I wanted one of 10 crystals of four elements with a longitudinal speed of sound of 4.7 km/s, within 0.2 km/s. The candidates were calculated one by one with PBEsol in VASP.

Here is the volume per atom for each candidate, taken from earlier calculations:

| candidate | structure | volume per atom (Å³) |
|---|---|---|
| MgTaVO6 | Amm2 | 15.7 |
| Ba3SrLi4P4 | C2/m | 23.9 |
| YGaIn2N4 | Pm | 14.9 |
| MgZnCdTe3 | P6_3mc | 31.8 |
| AlGa2SbP2 | Cm | 22.7 |
| MgZnCd2O4 | P3m1 | 14.0 |
| ZrSiGe4N8 | R3m | 10.3 |
| SiGeSn2O8 | C2 | 15.8 |
| AlNiCuIr | Pmmm | 12.3 |
| ScAl2InN4 | P4/mmm | 10.3 |

Among crystals of four elements, the earlier data show volume per atom and longitudinal speed of sound mostly moving in opposite directions: a larger volume per atom usually means a lower longitudinal speed of sound. The choice of candidates follows that. I started with ScAl2InN4, which gives 8.8 km/s. Too high. Moving to a larger volume per atom, the next candidate is Ba3SrLi4P4 (23.9 Å³), which gives 4.8 km/s. This crystal fits 4.7 km/s, which means the search is over after two runs.